We want a crystal among 15 crystals that contain nitrogen whose entropy at 298 K is 13.7 J/(K·mol of atoms) to within 0.5 J/(K·mol of atoms). Each candidate is calculated separately with PBEsol in VASP. From earlier calculations, the candidates have the following mean nearest-neighbour distances:

```
candidate          mean nearest-neighbour distance (Å)
Al3PN2 (I-4m2)                                   2.000
Hf4C3N (Pm-3m)                                   2.289
In2AsN (P-4m2)                                   2.325
SrCa3Zn2N4 (Amm2)                                2.056
SrCaZnN2 (Cmcm)                                  2.069
Ga2InN3 (P3m1)                                   1.968
NbN (WC type)                                    2.215
GaBPN (P3m1)                                     1.773
ZrHfN2 (R-3m)                                    2.246
GaBN2 (P-4m2)                                    1.703
Sc2GaInN4 (R-3m)                                 2.216
YTi3N4 (Pm-3m)                                   2.194
GaIn2N3 (P-3m1)                                  2.234
Ti2VCN2 (I4/mmm)                                 2.070
Hf4CN3 (Pm-3m)                                   2.259
```

Among crystals that contain nitrogen, a larger mean nearest-neighbour distance has mostly gone with a higher entropy at 298 K in earlier results, and the search uses this.

The search starts with GaBN2, which yields 10.0 J/(K·mol of atoms). Since the value falls short of the target, we pick GaBPN, with a larger mean nearest-neighbour distance of 1.773 Å. Its result is 13.9 J/(K·mol of atoms). This crystal is the one that was looked for, so the search ends after two runs.